The task was to find which of 9 crystals with the rock-salt structure had a longitudinal speed of sound of 4.776 km/s, within 0.100 km/s. The longitudinal speed of sound was calculated with HSE06 in the unnamed code for one candidate at a time.

Before the search, the volume per atom of each candidate was collected from earlier calculations:

```
candidate  volume per atom (Å³)
ZrC                      12.900
MgSe                     20.404
MgTe                     26.059
TaB                      11.979
CdS                      20.271
TaC                      11.006
PbS                      26.579
GaN                       9.321
TaGe                     17.750
```

Earlier results showed a trend for crystals with the rock-salt structure: those with a larger volume per atom mostly had a lower longitudinal speed of sound. This guided which candidate was tried. The search began with TaB. Its longitudinal speed of sound came out as 6.144 km/s. This was too high, so a crystal with a larger volume per atom was chosen next: TaGe, whose volume per atom was 17.750 Å³. It gave 4.761 km/s. This was the crystal that was being looked for, so the search ended.